The aim here is to find the pressure at which NiSi (Pnma) attains a density of 6.39 g/cm³, to within 0.02 g/cm³. The density is computed with PET-MAD-S 1.6 in UPET. It should be kept in mind that the calculations were restricted to 0, 2.5, 5 and 10 GPa.

A first calculation at 0 GPa gives a value of 6.04 g/cm³. The current value is too low, and the physics offers a clear guide here: pressure raises the density. Following this, the search turns to 5 GPa, where the value is 6.22 g/cm³. Fitting a straight line to the last two results gives an estimate of about 9.7 GPa. The nearest available choice is 10 GPa, where the calculation returns 6.39 g/cm³. That result is close enough to the target, so no further runs are needed. In total the search took three runs.

The table below lists every run described above, in the order in which it was carried out.

| pressure (GPa) | density (g/cm³) |
|---|---|
| 0 | 6.04 |
| 5 | 6.22 |
| 10 | 6.39 |